Using r2SCAN+rVV10 in the unnamed code, we calculate the change in volume per atom of 16 point defects in crystals that contain oxygen one by one until a value of -2.790 %, within 0.300 %, turns up.

From earlier calculations, the distance to the site's neighbours of each candidate is already known:

| candidate | crystal structure | defect | mean distance to neighbours (Å) |
|---|---|---|---|
| Sr3MoO6 | P2_1/c | Se-doped, cell of 40 atoms | 2.6248 |
| WO3 | P4/nmm | Y-doped, cell of 32 atoms | 2.1541 |
| HfSiO4 | I4_1/amd | Fe-doped, cell of 48 atoms | 1.7531 |
| GeO2 | P4_2/mnm | Au-doped, cell of 24 atoms | 2.0181 |
| MgAl2O4 | Cmcm | As-doped, cell of 70 atoms | 2.0950 |
| MoO3 | Pnma | 2.08% Se | 2.4047 |
| InGaZnO4 | R3m | B-doped, cell of 28 atoms | 1.5258 |
| Ti2O | CdI2 type | N-doped, cell of 27 atoms | 2.0917 |
| ZnMoO4 | P2/c | In-doped, cell of 24 atoms | 2.1453 |
| Mg2SiO4 | spinel | Sb-doped, cell of 56 atoms | 2.3028 |
| ZrO2 | I4_1/amd | N-doped, cell of 30 atoms | 2.1670 |
| NbVO5 | Cm | Ta-doped, cell of 28 atoms | 1.9896 |
| TaWO4 | P-42_1m | F-doped, cell of 24 atoms | 2.2203 |
| Ta2O5 | Pmmn | 6.25% Cr | 1.8791 |
| SrTiO3 | cubic perovskite | Ni-doped, cell of 40 atoms | 1.8933 |
| CaTiGeO5 | C2/c | Ga-doped, cell of 32 atoms | 1.8296 |

The choice is guided by earlier results for point defects in crystals that contain oxygen, where a larger distance to the site's neighbours mostly went along with a larger change in volume per atom.

1. The first candidate is F-doped TaWO4, with a change in volume per atom of 0.987 %.
2. The value is above the target. A smaller distance to the site's neighbours is therefore sought, and Fe-doped HfSiO4 (1.7531 Å) is calculated next, giving 1.101 %.
3. The rule of thumb fails for Fe-doped HfSiO4, whose result moved away from the target. The distance to the site's neighbours alone does not settle it, so we keep going. Since the value is too high, we pick B-doped InGaZnO4 with its smaller distance to the site's neighbours (1.5258 Å) and obtain -2.730 %.

This is the crystal we were looking for, so the search ends here.